Among 13 crystals that contain calcium, one with a bulk modulus of 76.0 GPa is sought. The tolerance is 5.0 GPa. Candidates are calculated one after another with PBEsol in VASP.

Earlier calculations give the volume per atom for every candidate. They are listed below.

```
candidate	structure	volume per atom (Å³)
Sr3CaTe4	Pm-3m	35.034
Ca2HgSb	Heusler	26.933
Ca2ZrTiO6	P4mm	13.026
CaCdC2O6	R-3	11.836
CaPb2P2	P-3m1	26.689
Ca2ZrSnO6	P4/mmm	13.396
CaHg5	P6/mmm	25.324
CaZn2CdO4	Amm2	14.790
CaSnTe2	P4/mmm	31.450
CaCuH3	cubic perovskite	9.079
CaPb3F8	Pm-3m	16.090
CaY2Se4	spinel	29.846
Ca2TiSnO6	P4/mmm	12.249
```

The choice of candidates is guided by earlier results. For crystals that contain calcium, those with a larger volume per atom mostly have a lower bulk modulus.

The first candidate is Ca2TiSnO6. Its bulk modulus comes out as 174.7 GPa. The value is above the target. The next candidate should have a larger volume per atom. CaSnTe2 has 31.450 Å³, and it gives 43.8 GPa. A linear estimate gives about 26.727 Å³ for the volume per atom. Among the remaining crystals, CaPb2P2 at 26.689 Å³ is nearest. It gives 34.4 GPa. The value for CaPb2P2 moved away from the target. This shows that the volume per atom is only part of the picture. The search proceeds. To raise the result, we chose CaPb3F8, whose volume per atom is smaller (16.090 Å³). This gives 78.8 GPa. The result matches the target of 76.0 GPa within the tolerance. The search ends with this crystal.